Selecting a crystal from crystals with the antifluorite structure that contain silicon by its volume per atom

The question in this part is which of 8 crystals with the antifluorite structure that contain silicon has a volume per atom of 21.56 Å³, within 0.40 Å³, where the volume per atom is calculated for one candidate at a time with PBE in the unnamed plane-wave code.

The table below lists the known mean atomic mass of all the candidates.

```
candidate  mean atomic mass (u)
Si2Sn                        58
Zr2Si                        70
Mg2Si                        26
V2Si                         43
Si2C                         23
Si2As                        44
Si2N                         23
Hg2Si                       143
```

For crystals with the antifluorite structure that contain silicon, earlier results indicate that a higher mean atomic mass usually goes together with a larger volume per atom. This helped in deciding which candidate to try.

Starting with Si2C, the volume per atom comes out as 12.85 Å³. The value is below the target, so the search moves to a candidate with a higher mean atomic mass. This is Zr2Si, whose mean atomic mass is 70 u, and it gives 21.61 Å³. As this falls within the allowed deviation from 21.56 Å³, this crystal is the one that was sought, and the search stopped here.